## Looking through crystals that contain scandium for a set band gap

Among 13 crystals that contain scandium, we look for a band gap of 0.82 eV, within 0.20 eV. Calculations with r2SCAN in VASP handle one candidate at a time.

For each candidate, the volume per atom comes from earlier calculations. They are listed below.

| candidate | structure | volume per atom (Å³) |
|---|---|---|
| Sc4InN5 | R-3m | 11.7 |
| Sc3Ga3WO12 | R3 | 10.9 |
| ScTlCu2O4 | P-3m1 | 14.0 |
| LuScTaNbO8 | P2 | 12.1 |
| LaScAl2O6 | P-3m1 | 11.8 |
| YSc2P3 | P4/mmm | 20.3 |
| YScB2O6 | R-3 | 10.9 |
| Ba2ScSnO6 | Fm-3m | 14.4 |
| MgScGe | P6_3/mmc | 18.9 |
| MgSc2 | P6_3/mmc | 24.2 |
| ScAl2InN4 | P3m1 | 12.7 |
| Y6ScGaN8 | P2/m | 13.6 |
| Y2ScInN4 | Cmme | 13.4 |

The choice of candidates draws on a trend seen in crystals that contain scandium. There, a larger volume per atom mostly goes with a smaller band gap. We start with Ba2ScSnO6. The calculation gives 0.00 eV. The result falls short. We turn to a crystal with a smaller volume per atom: ScAl2InN4, at 12.7 Å³. Its result is 2.13 eV. Drawing a straight line through the last two results suggests a volume per atom of about 13.7 Å³. Next is Y6ScGaN8, which comes nearest with 13.6 Å³. It returns 0.76 eV. That makes this crystal the answer. It took three runs to find it.